The minimum direct gap of crystals that contain lead: a search for a target value

Which crystal should we pick? The candidates are 15 crystals that contain lead. The goal is a minimum direct gap of 2.079 eV, within 0.100 eV. We compute the minimum direct gap of each candidate separately, with PBEsol in GPAW 26.7.0.

The table below lists the mean nearest-neighbour distance for each candidate. These values come from earlier calculations.

| candidate | mean nearest-neighbour distance (Å) |
|---|---|
| HgPbSe2 (P3m1) | 2.722 |
| SiPb6O8 (F-43m) | 2.004 |
| K2SnPbIBr5 (Pmmm) | 3.112 |
| Zn2Pb2TeSe3 (Pm) | 2.571 |
| HfPbSO2 (P4/mmm) | 2.322 |
| HfZn2PbO6 (R3) | 2.021 |
| ZrTiSnPbO6 (Pmm2) | 2.013 |
| PbBr2 (rutile) | 2.998 |
| Ba3Ta4Pb3S16 (C2/m) | 2.419 |
| Rb2CdPbF6 (P4/mmm) | 2.420 |
| MgPbSe2 (R-3m) | 2.836 |
| MgPbS2 (R-3m) | 2.716 |
| Sn2PbTe2Se (P3m1) | 3.071 |
| ZrSnPb2O6 (R3m) | 2.112 |
| ScTaPb2O6 (Fm-3m) | 2.168 |

We can use a trend seen in crystals that contain lead. Those with a larger mean nearest-neighbour distance mostly have a smaller minimum direct gap.

We start with Ba3Ta4Pb3S16. The result is 1.797 eV.

Since the value is too low, a crystal with a smaller mean nearest-neighbour distance is chosen next. This is HfPbSO2, with 2.322 Å, and it gives 1.352 eV.

This is a setback. HfPbSO2 took us away from the target, against the rule of thumb. The mean nearest-neighbour distance alone does not decide the result. We go on. To bring the value up, the next candidate has a smaller mean nearest-neighbour distance: HfZn2PbO6 (2.021 Å). The result is 1.555 eV.

With the result below the target, the search moved to SiPb6O8, whose mean nearest-neighbour distance is smaller at 2.004 Å, and obtained 2.300 eV.

Too high, so the next pick has a larger mean nearest-neighbour distance. That is ZrTiSnPbO6, at 2.013 Å, and it comes out at 2.099 eV.

That is our crystal. In total we made five runs.